This search determined the thickness of a film with (110) faces at which the surface energy of LiCl (rock salt) equalled 0.536 J/m² within 0.002 J/m², using PBE+D3(BJ) in VASP 6.6.1. Only the settings 3.6, 7.2, 10.7 and 14.3 Å were open to calculation.

The run at 14.3 Å came first and gave 0.540 J/m².

The value from the first run was too high, and that run had already used a setting at the limit of the range. This left settings on one side only. The run with 10.7 Å gave 0.535 J/m². The target of 0.536 J/m² was thereby met within the tolerance, and the search ended after two runs.